# Search for a target minimum direct gap among crystals of four elements

The search looks among 13 crystals of four elements for one with a minimum direct gap of 3.801 eV, within 0.100 eV. Candidates are calculated one by one with SCAN in GPAW. Before these calculations, all structures had been relaxed with PBE.

The table lists the known mean atomic mass of every candidate.

```
candidate   structure  mean atomic mass (u)
Li2TaSbO6         R-3                  41.3
ScAlGa2O6          Cm                  30.7
ZnCdSeS          P3m1                  72.2
Al2GaAs2P        Imm2                  50.8
KTaAg2S4        I-42m                  70.5
Li2NbBiO6         R-3                  41.2
K2TaSbO6        Fm-3m                  47.7
Al5GaSbP5          Cm                  40.1
BaCdCl2F2        R-3m                  59.8
LaYAl2O6       P4/mmm                  37.8
Al2GaSb2As         Pm                  73.7
Al2GaInSb4         Pm                  90.7
Sc2AlGaO6          R3                  28.3
```

Among crystals of four elements, a higher mean atomic mass has mostly gone with a smaller minimum direct gap in earlier results. The search uses this to pick the next candidate.

1. The first candidate is Al5GaSbP5, with a minimum direct gap of 1.179 eV.
2. The target lies above this value, so Sc2AlGaO6, at a lower mean atomic mass of 28.3 u, is calculated next: 5.082 eV.
3. Linear estimation places the target at a mean atomic mass near 32.2 u. Among the candidates left, ScAlGa2O6 lies nearest, at 30.7 u, and its result is 3.732 eV.

This is the crystal sought. The search took three runs.